Search over pressure for a target minimum direct gap in MgCdHF3 (Cmcm)

For MgCdHF3 (Cmcm), the pressure was sought at which the minimum direct gap equalled 5.200 eV to within 0.030 eV. All runs used PBEsol in Quantum ESPRESSO 7.5. No runs could be made outside the settings 0, 3, 6, 9 and 12 GPa.

The search started at 0 GPa, which gave 4.499 eV.

The search started from an end setting, where the value was found to be too low. This left settings on one side only. 3 GPa followed and yielded 4.707 eV.

A linear estimate from the last two results put the target at about 10.1 GPa. The run was made at 9 GPa, the closest setting, and gave 5.045 eV.

The last two runs, joined by a straight line, indicated about 11.8 GPa. At 12 GPa, the closest available, the result was 5.188 eV.

The result met the target of 5.200 eV within the tolerance, so no further runs were made.